### Searching among crystals that contain zirconium for a given density

Among 10 crystals that contain zirconium, we look for one with a density of 6.5 g/cm³, within 0.2 g/cm³. The density is calculated with PBE in Quantum ESPRESSO for one candidate after another. We start from the mean atomic mass of the candidates, known in advance and given in the following table.

| candidate | structure | mean atomic mass (u) |
|---|---|---|
| Sr2ZrSi2O8 | P4bm | 34.7 |
| ZrMo2 | cubic Laves | 94.4 |
| ZrPd | CsCl type | 98.8 |
| ZrTi3Si4 | Cc | 43.4 |
| MgZrTa2O8 | Cm | 50.5 |
| ZrGe2SnO6 | Fm-3m | 45.1 |
| Ba2ZrHfO6 | P4/mmm | 64.0 |
| Zr2HfSiO8 | Cmm2 | 43.1 |
| Zr3Ta3Sb4 | Amm2 | 130.4 |
| ZrWC2 | P4/mmm | 74.8 |

To choose the next candidate, we use a trend seen in earlier results for crystals that contain zirconium: where the mean atomic mass is higher, the density is mostly higher as well. Starting with Zr2HfSiO8, we obtain 6.2 g/cm³. The result is below the target. We therefore try ZrGe2SnO6, with a higher mean atomic mass of 45.1 u, and obtain 5.5 g/cm³. Contrary to the rule of thumb, ZrGe2SnO6 took us further from the target. The mean atomic mass is evidently not the only factor, so we carry on. Since we are below the target, we choose a crystal with a higher mean atomic mass. Ba2ZrHfO6, at 64.0 u, gives 7.1 g/cm³. The last two results, joined by a straight line, reach the target at a mean atomic mass of roughly 56.9 u. MgZrTa2O8, with 50.5 u, is the nearest candidate left, and its result is 6.4 g/cm³. That is close enough to the target of 6.5 g/cm³, so this crystal is our answer.